For ScSb (rock salt), the pressure was sought at which the Young's modulus equalled 101.60 GPa to within 0.30 GPa. The Young's modulus was calculated with PET-OMAD-S using UPET 0.3.1. Runs were possible only at the following settings: 0, 1.5, 3 and 4.5 GPa.

At 0 GPa, the initial calculation yielded 92.57 GPa. Since the first run already lay at an end of the range and fell below the target, the remaining choices lay on a single side. The search moved to 3 GPa, where the result was 100.61 GPa. Since the last step had not gone far enough, the next run was made beyond it, at 4.5 GPa, yielding 101.43 GPa. The value was within the tolerance, so the search concluded after three runs.